This search goes through 9 crystals that contain nitrogen looking for a band gap of 1.17 eV (tolerance 0.08 eV). Each candidate is calculated on its own, using PBE+D3 in GPAW 26.7.0. The structures used here were relaxed with PBE first.

For guidance, the mean atomic mass of each candidate, already known:

```
candidate           mean atomic mass (u)
SiGeSn2C2N8 (Pm)                    33.9
Cs2Zn3SN2 (P6/mmm)                  65.3
Si3GeSn2N8 (Pm)                     36.2
Ba3BiN (P6_3/mmc)                  127.0
SiGe5N8 (Pm)                        35.9
Al2Ga3InN6 (P3m1)                   38.5
SiGeN2O (P2_1)                      28.9
Al2GaInN4 (P3m1)                    36.8
AlIn3N4 (Pm)                        53.4
```

The choice is guided by earlier results for crystals that contain nitrogen, where a higher mean atomic mass mostly came with a smaller band gap. Starting with Si3GeSn2N8: 1.81 eV. Too high, so we chose AlIn3N4, with a higher mean atomic mass of 53.4 u. It gives 0.29 eV. Linear estimate: a mean atomic mass of about 43.4 u. The nearest remaining candidate is Al2Ga3InN6 at 38.5 u, which gives 1.07 eV. A straight line through the last two results puts the target at a mean atomic mass of about 36.6 u. Of those left, Al2GaInN4 (36.8 u) is closest, and it gives 1.16 eV. That matches 1.17 eV within the tolerance, so this is our crystal.